Among 12 crystals of space group P-4m2 that contain fluorine, the workflow searches for one with a formation energy of -1.86 eV/atom within 0.05 eV/atom. The formation energy is obtained from PBE+U calculations in VASP, one candidate at a time. Before the search begins, the volume per atom of each candidate is taken from earlier calculations and listed in the table that follows.

| candidate | volume per atom (Å³) |
|---|---|
| KMn4O5F | 12.74 |
| CsMn4O5F | 13.50 |
| CsRb3V2F12 | 19.55 |
| CsK3V2F12 | 18.13 |
| Rb3KMn2F12 | 17.82 |
| Rb3KCr2F12 | 18.02 |
| RbK3Cr2F12 | 17.02 |
| KNa3Cr2F12 | 14.26 |
| Cs3KMn2F12 | 20.19 |
| CsNa3V2F12 | 16.03 |
| Cs3RbV2F12 | 20.99 |
| K3NaCr2F12 | 15.76 |

The choice of candidates is guided by earlier results for crystals of space group P-4m2 that contain fluorine: there, a larger volume per atom mostly comes with a lower formation energy.

For the first candidate, Rb3KCr2F12, the calculation gives -2.98 eV/atom. Because the value is too low, the search turns to KMn4O5F, which has a smaller volume per atom (12.74 Å³). The calculation gives -1.86 eV/atom. This crystal is the one that was looked for, so the search ends here.